The question for CuCl2 (C2/m) is which biaxial strain in the (001) plane puts its mean nearest-neighbour distance at 2.272 Å, allowing 0.001 Å either way. We find out with PET-OMat-S+D3(BJ) calculations in UPET 0.3.1. Calculations were possible only at -2.25, -1.5, -0.75 and 0 %.

The search begins at 0 %, with a result of 2.282 Å. The value so far is too high. Since stretching a crystal usually moves its atoms apart, the next setting should lie on the side that corrects this, so we try -1.5 %, which gives 2.275 Å. The straight line through the last two points meets the target at roughly -2.14 %. At -2.25 %, the closest available setting, the result is 2.272 Å. That is close enough to the target of 2.272 Å, and the search stops after three runs.